Using SevenNet-l3i5 in SevenNet, we vary the biaxial strain in the (0001) plane for CoCu5Sn6 (R-3) until its strain normal to the plane comes to 3.7 %, within 0.3 %. The set of possible settings is limited to -3, -1.5, +1.5 and +3 %.

The search begins with a run at −1.5 %, which gives 1.6 %. Our value is too low. It is known that a crystal that is stretched in a plane usually gets thinner across it. Following that, we try −3 % and obtain 3.5 %. This is within the tolerance, so the search ends here.